Of 9 films with (11-20) faces that contain oxygen, we looked for one with an ionisation energy of 6.093 eV to within 0.100 eV, calculating the ionisation energy with PBE in the unnamed plane-wave code for one candidate at a time.

Values of mean nearest-neighbour distance for all candidates were already available from earlier calculations:

| candidate | crystal structure | film | mean nearest-neighbour distance (Å) |
|---|---|---|---|
| MgZn3O4(11-20) | P3m1 | 4.9 Å | 1.916 |
| BaSr2MgO4(11-20) | – | 8 Å, Mg at the surface | 2.192 |
| MgZnCdO3(11-20) | P3m1 | 7.8 Å | 1.954 |
| Y2ScAlO6(11-20) | P-6m2 | 5.3 Å | 1.975 |
| Li2NbBiO6(11-20) | R-3 | 10.5 Å | 1.956 |
| WO3(11-20) | P6/mmm | 12.4 Å | 1.910 |
| RbScO2(11-20) | P6_3/mmc | 4.9 Å | 2.204 |
| YAlO3(11-20) | R-3c | 8.0 Å | 1.945 |
| AlInO3(11-20) | R3c | 10.4 Å | 1.922 |

The choice was guided by earlier results for films with (11-20) faces that contain oxygen: a larger mean nearest-neighbour distance mostly went with a lower ionisation energy. The search began with MgZnCdO3(11-20), at 5.767 eV. This was too low, so the next candidate had a smaller mean nearest-neighbour distance: AlInO3(11-20), at 1.922 Å. It gave 6.596 eV. The linear estimate pointed to a mean nearest-neighbour distance of about 1.941 Å. Among the remaining candidates, YAlO3(11-20) was nearest with 1.945 Å, and it gave 6.362 eV. The results from three runs and the search rule narrowed the mean nearest-neighbour distance of the wanted crystal to between 1.945 Å and 1.954 Å. No untried candidate fell inside those bounds, so the search ended without a find. The closest value obtained was 6.362 eV, for YAlO3(11-20).